### Screening of crystals of two elements for a specified mean nearest-neighbour distance

Which of 10 crystals of two elements comes to a mean nearest-neighbour distance of 2.05 Å, within 0.04 Å, was determined through successive PET-OMat-S calculations in UPET, one candidate per run. The mean atomic mass of each candidate is already known and is listed in the following table.

| candidate | mean atomic mass (u) |
|---|---|
| Si3Ge (Pmn2_1) | 39.22 |
| PdSi2 (P6_3/mmc) | 54.20 |
| Co3B (P-3m1) | 46.90 |
| FePd (WC type) | 81.13 |
| TlBi (zinc blende) | 206.68 |
| TaAl2 (P6_222) | 78.30 |
| Ta2Mo3 (R-3m) | 129.95 |
| Pd2Ir (Cmmm) | 135.02 |
| Mg5Hg (P2/m) | 53.69 |
| ZrB12 (Fm-3m) | 17.00 |

The choice was guided by earlier results for crystals of two elements, in which a higher mean atomic mass usually accompanied a larger mean nearest-neighbour distance. A calculation for PdSi2, the first candidate, yields 2.61 Å. As the value is above the target, Si3Ge is chosen next for its lower mean atomic mass of 39.22 u, and it gives 2.38 Å. The straight line connecting the two most recent results reaches the target at a mean atomic mass of about 17.73 u, so ZrB12, with 17.00 u, is calculated next. It gives 1.77 Å. The search ended without a match. Taken together, the results and the rule that guided the search place the sought crystal at a mean atomic mass between 17.00 u and 39.22 u, yet none of the remaining candidates falls within that interval. The closest value obtained was that of ZrB12, at 1.77 Å.